To find where the volume per atom of SiGe3 (P-4m2) equals 23.530 Å³ within 0.030 Å³, we vary the strain along [001] under uniaxial stress and calculate each setting with PBE in GPAW 26.7.0. We compute this quantity only at 0, +1.5, +3 and +4.5 %.

The search begins at 0 %, which yields 22.977 Å³. So far the value is too low. The known trend that stretching a crystal usually gives it more volume points toward +3 %, and the run there produces 23.324 Å³.

Drawing a straight line through the two latest results places the target at about +4.8 %. At the nearest setting, +4.5 %, we find 23.516 Å³. This result lies within the tolerance, and the search ends.